The volume per atom of KTaO3 (cubic perovskite) should come to 12.21 Å³, within 0.01 Å³. Runs with LDA in the unnamed code search for the biaxial strain in the plane normal to [111] that gives it. Runs are possible only at -2, -1.5, -1, -0.5 and 0 %.

First run at 0 %: 12.34 Å³. Stretching a crystal usually gives it more volume. With the current value too high, the next setting is −1 %, which yields 12.20 Å³. With this result inside the tolerance, the search is complete. By interpolation between runs, the value 12.21 Å³ falls at about −0.929 %.